Question: at which share of Y replaced by Ga does the lattice parameter a of Y2O3 (R-3c) reach 5.3210 Å, within 0.0400 Å? Calculations with PBEsol in Quantum ESPRESSO 7.5 answer it. Runs are available only at 0, 25, 50, 75 and 100 %.

The search starts at 0 %. The result is 5.7531 Å. First run: extreme setting, value too high. Remaining settings lie on one side. Run at 25 % gives 5.5727 Å.

By a straight line through the last two results, the target lies near 60 %. So the next run is at 50 %. It gives 5.3983 Å. Right direction, but not far enough. So the next run is at 75 %. Result: 5.1936 Å. Settings 50 % and 75 % bracket the target of 5.3210 Å. Both miss the tolerance. 50 % comes closest, with 5.3983 Å. The target would be reached at about 59 % on a straight line between them.